### Searching crystals of four elements for a chosen maximum zone-centre phonon frequency without LO shift

A maximum zone-centre phonon frequency without LO shift of 338.0 cm⁻¹, within 20.0 cm⁻¹, is wanted from one of 10 crystals of four elements. Calculations with CHGNet 0.3.0+D3(BJ) in the chgnet package test the candidates one after another. The table below shows the bulk modulus of each candidate, as found in earlier calculations.

```
candidate	structure	bulk modulus (GPa)
CsKMnF4	I4mm	37.49
RbKMnF4	I4mm	43.31
Li2TaSbO6	R3	66.56
Sc3In3WO12	R3	145.69
LiV4BiO12	P-1	64.68
Li2TaAsO6	R3	84.57
MgZnSeS	P3m1	56.50
ZnCdSeS	P3m1	59.66
ZrHfMo2O8	P2/m	239.17
KMnTlF4	I4mm	43.37
```

For crystals of four elements, earlier results show that a higher bulk modulus mostly goes with a higher maximum zone-centre phonon frequency without LO shift. This guides the choice.

We start with Li2TaSbO6, which gives 679.8 cm⁻¹. Since the value is too high, the next candidate has a lower bulk modulus. That is CsKMnF4, with 37.49 GPa. Its result is 341.8 cm⁻¹. That matches the target of 338.0 cm⁻¹. The search ends here.